Among 11 crystals of space group P3m1, one with a minimum optical phonon frequency of 36.82 cm⁻¹ within 2.00 cm⁻¹ is sought. Each candidate is calculated separately using PET-OMat-S+D3(BJ) in UPET 0.3.1. For each candidate, the bulk modulus is already known from earlier calculations and is shown in the table.

| candidate | bulk modulus (GPa) |
|---|---|
| GaIn5As5P | 56.45 |
| Al3Ga5Se8 | 29.51 |
| Ga3InTeSe3 | 28.28 |
| ZrHf2Se2S4 | 41.12 |
| Si7SnC8 | 202.39 |
| Be3HgSeS3 | 78.52 |
| Zn3HgSe4 | 57.15 |
| Sn4SeS7 | 36.24 |
| CaMg2BiP | 48.79 |
| MgCd2Te2Se | 41.67 |
| Al3Ga3AsP5 | 81.82 |

The choice was guided by earlier results for crystals of space group P3m1, in which a higher bulk modulus mostly comes with a higher minimum optical phonon frequency.

GaIn5As5P is calculated first. Its minimum optical phonon frequency is 27.94 cm⁻¹.

Because the result is too low, Be3HgSeS3 is calculated next, as its bulk modulus of 78.52 GPa is higher. It gives 36.71 cm⁻¹.

With this result the search is complete: this crystal is the one required.